**Dependence of the minimum direct gap of MgCdSn2O6 (R3) on the biaxial strain in the (11-20) plane**

At what biaxial strain in the (11-20) plane does the minimum direct gap of MgCdSn2O6 (R3) come to 3.16 eV, within 0.01 eV? To find out, calculations were run with HSE06 in VASP 6.6.1. The crystal structures were relaxed beforehand with a different method, PBE. Calculations are available only at the settings -2.4, -1.2, 0, +1.2 and +2.4 %.

At 0 %, the first calculation yields 3.26 eV.
The first result exceeds the target. To learn which way the value changes, a second run is made at −2.4 %, and it yields 3.33 eV.
The last two results, joined by a straight line, point to about +3.4 %. Since the nearest available setting is +2.4 %, the next run is made there. It gives 3.05 eV.
The runs at 0 % and +2.4 % enclose the target, so +1.2 %, which lies between them, is tried next and gives 3.16 eV.
This is close enough to the target of 3.16 eV, and the search stops.